# Screening crystals of space group Cm for a target minimum direct gap

The target was a minimum direct gap of 3.50 eV, within 0.10 eV. The candidates were 14 crystals of space group Cm. I calculated one at a time, with HSE06@PBE in GPAW 26.7.0. The structures were relaxed with PBE before these calculations. The mean atomic mass is already known for every candidate. Here it is:

| candidate | mean atomic mass (u) |
|---|---|
| Al4GaInN6 | 31.38 |
| AlGa3InAs5 | 72.56 |
| ZrSiC2 | 35.83 |
| Hg2Pb2Te3Se | 159.67 |
| ZnCd2Se2S | 80.03 |
| AlGa3Se6 | 71.00 |
| Mg3ZnSe4 | 56.77 |
| Si9Ge | 32.54 |
| Ga2InBN4 | 40.14 |
| Mg2SiSnO6 | 29.14 |
| LuIn3O6 | 61.54 |
| YGa2InO6 | 43.92 |
| MgZn2CdO4 | 41.43 |
| K2Na3Ag3Se4 | 65.56 |

I chose by mean atomic mass. In earlier results for crystals of space group Cm, crystals with a higher mean atomic mass mostly have a smaller minimum direct gap.

The first run was for Mg2SiSnO6. It gave a minimum direct gap of 4.09 eV. The value was too high, so the next candidate needed a higher mean atomic mass. YGa2InO6 has 43.92 u. Its result was 3.48 eV. This one fits, so I stopped here.